The aim here is to find the biaxial strain in the (0001) plane that gives KCaCO3F (P-6m2) a volume per atom of 14.65 Å³, within 0.05 Å³. All runs use r2SCAN, in VASP. Runs are available only at -2, -1, 0, +1 and +2 %.

Starting at 0 %, the value is 14.30 Å³. The next run uses +2 % and gives 14.75 Å³. This choice follows from the last result, which was too low, and from the fact that stretching a crystal usually gives it more volume. The runs at 0 % and +2 % lie on either side of the target. The next one is at +1 %, between them. The result is 14.52 Å³. The search ends without a match. +1 % and +2 % are adjacent settings, and their results bracket 14.65 Å³. Neither is close enough. +2 % comes closest, at 14.75 Å³. Between the two, a straight line crosses 14.65 Å³ at about +1.6 %.